## A search by density among crystals that contain germanium

We search 12 crystals that contain germanium for one whose density equals 7.668 g/cm³ within 0.200 g/cm³. Each candidate in turn gets a calculation with PET-OMAD-S in UPET. The known mean atomic mass of all candidates appears in the following table.

| candidate | structure | mean atomic mass (u) |
|---|---|---|
| Si2GeO6 | C222 | 25.0 |
| NbGe2 | I4/mmm | 79.4 |
| ZrGeTe | P4/nmm | 97.2 |
| TiNiSiGe | Pmn2_1 | 51.8 |
| Si7Ge4SnC4 | P3m1 | 40.9 |
| Ge2SnPb2 | R3m | 135.7 |
| PdPt3Ge4 | Pm | 122.8 |
| HfTiGe2 | Pmn2_1 | 92.9 |
| Ge3SnTe4 | Cmmm | 105.9 |
| SiGeSnN4 | Pm | 39.4 |
| GePb2Se3 | P-3m1 | 120.7 |
| ZrHfSiGe | Pm | 92.6 |

To choose among the candidates, the search uses what earlier results show for crystals that contain germanium, namely that a higher mean atomic mass mostly comes with a higher density.

For Si2GeO6, the first candidate, the calculated density is 2.828 g/cm³. Since the value is too low, we choose ZrGeTe, with a higher mean atomic mass of 97.2 u. The calculation gives 7.651 g/cm³. With this result, the search has found the crystal it needs.